I wanted the strain along [0001] under uniaxial stress at which WC (WC type) has a transverse strain of 0.722 %, to within 0.070 %. To find it, I ran MACE-MPA-0 in MACE. I have -2.4, -1.2, +1.2 and +2.4 % to choose from when setting up runs, and nothing in between.

First run: +2.4 %, result −0.628 %. The result so far is too low. Since a crystal that is stretched in one direction usually shrinks across it, I moved to −1.2 %, which gives 0.338 %. By a straight line through the two latest results the target lies at about −2.6 %. At −2.4 %, the closest available, I get 0.693 %. That is within the tolerance, so the search ends here.